Which pressure gives RuP2 (Pnnm) a width of the top valence band of 1.32 eV, to a tolerance of 0.01 eV? Runs with PBEsol in the unnamed code settle the question. Results can be obtained at -2, -1, 0, 0.3, 0.7, 1.5, 3, 5, 7.5 and 10 GPa and at no other setting.

Starting at 0 GPa, one obtains 1.34 eV. With the value too high and only one run available, the direction is unknown, and a second run at 1.5 GPa returns 1.37 eV. Drawing a straight line through the two latest results gives roughly -1.00 GPa. The run is made at -1 GPa, the nearest available, and returns 1.32 eV. This falls within the tolerance of the target, so the search ends.

For reference, the runs are set out below in the order in which they were made.

```
pressure (GPa)  top valence band width (eV)
0                                      1.34
1.5                                    1.37
-1                                     1.32
```